This part of the data set records a search for the share of As replaced by P that brings the volume per atom of Al5GaAs6 (Pmm2) to 21.11 Å³, to within 0.08 Å³, using calculations with PET-OMat-S in UPET. The settings available for runs are 0, 16.7, 50, 83.3 and 100 %, and each run uses exactly one of them.

Starting at 83.3 %, the value obtained is 21.29 Å³. This is too high, and a single run does not show which way to move, so a second run is made at 50 %, which gives 22.17 Å³. The last step went the wrong way, so the next run is made on the other side, at 100 %, and gives 20.88 Å³. No setting met the tolerance. 83.3 % and 100 % are neighbouring settings whose results lie on either side of the target of 21.11 Å³, but neither comes close enough. The closer of the two is 83.3 %, with 21.29 Å³, and a straight line between the two results reaches the target at about 91 %.